I looked for the biaxial strain in the (0001) plane that brings the volume per atom of Mn2TeSe (P-6m2) to 21.3 Å³, within 0.1 Å³, using PET-OMat-S in UPET. Only -2.4, -1.2, 0, +1.2 and +2.4 % are available as settings for the runs, so intermediate values can't be checked directly.

First run: -1.2 %, giving 20.9 Å³.

The value so far is too low. Since stretching a crystal usually gives it more volume, the next setting to try is +1.2 %, which gave 21.5 Å³.

Going by a straight line through the previous two points, the target should be near +0.4 %. At 0 %, the nearest setting on offer, the result is 21.2 Å³.

That sits within the tolerance of the target, so no further runs are needed. Total: three runs.

For reference, this table lists every run from above in the order they were done.

```
strain (%)  volume per atom (Å³)
-1.2                        20.9
1.2                         21.5
0                           21.2
```